Finding the biaxial strain in the (0001) plane that gives Ba3Si6N4O9 (P3) the minimum direct gap I want

The aim is to locate the biaxial strain in the (0001) plane for which the minimum direct gap of Ba3Si6N4O9 (P3) comes to 4.77 eV within 0.02 eV, using PBEsol in GPAW 26.7.0. We can run the calculation at -3, -1.5, 0, +1.5 and +3 % and at no other setting.

The first run, at 0 %, gives 4.65 eV. The value is below the target. With only one run there is no way to know which direction helps, so a second calculation at -3 % follows and yields 4.78 eV. That is within the tolerance of the target, so the search stops here. Interpolated from the runs, exactly 4.77 eV corresponds to around -2.77 %.